We search 10 crystals that contain aluminium for a minimum direct gap of 5.45 eV, allowing 0.20 eV. One candidate at a time is calculated with WC in FLEUR. The crystal structures had been relaxed with PBEsol before these calculations. Each candidate comes with its mean atomic mass, which is already known:

| candidate | structure | mean atomic mass (u) |
|---|---|---|
| Al2GaN3 | P3m1 | 28 |
| GaAlP2 | P-4m2 | 40 |
| Al3Sb2As | Imm2 | 67 |
| AlInS3 | P6_3/mmc | 48 |
| Al3SbAs2 | I-4m2 | 59 |
| Al2O3 | Pbcn | 20 |
| LaAl2BiO6 | Fm-3m | 50 |
| Y2ScAlO6 | R3 | 35 |
| Al2SbAs | R3m | 63 |
| AlGaInN3 | P3m1 | 42 |

Among crystals that contain aluminium, a higher mean atomic mass mostly goes with a smaller minimum direct gap, as earlier results show. The search uses this to pick candidates.

We start with LaAl2BiO6 and obtain 2.17 eV.

Too low, so we move to a lower mean atomic mass. For Al2O3, with 20 u, the result is 5.52 eV.

That meets the tolerance. The search ends here after two runs.